This workflow looks for the share of Ge replaced by Sn that brings the lattice parameter a of CaGaGeH (P3m1) to 4.1085 Å, with a tolerance of 0.0100 Å. The calculations use PBEsol in VASP. The set of settings for which runs can be carried out is fixed to 0, 33.3, 66.7 and 100 %.

At 33.3 %, the first calculation gives 4.1792 Å. That is higher than needed. To find out which way to go, a second run is made at 66.7 %, with the result 4.2555 Å. A straight line through the last two runs reaches the target at about 2 %. The nearest available setting is 0 %, which gives 4.1023 Å. This result is within the tolerance, so the search ends here.